### Biaxial strain in the (001) plane as a handle on the density of states near the Fermi level of TiWO4 (I-4m2)

At which biaxial strain in the (001) plane does the density of states near the Fermi level of TiWO4 (I-4m2) reach 0.30 states/eV per atom, to within 0.01 states/eV per atom? We answer this with r2SCAN calculations in VASP 6.6.1. Keep in mind that runs can be done only at -1.5, 0, +1.5 and +3 %.

We start at -1.5 % and obtain 0.26 states/eV per atom. Starting from an extreme setting gave a value that is too low. That leaves settings on one side only, and the next run, with 0 %, gives 0.30 states/eV per atom. That meets the target: at 0 %, the result is 0.30 states/eV per atom, after two runs in all.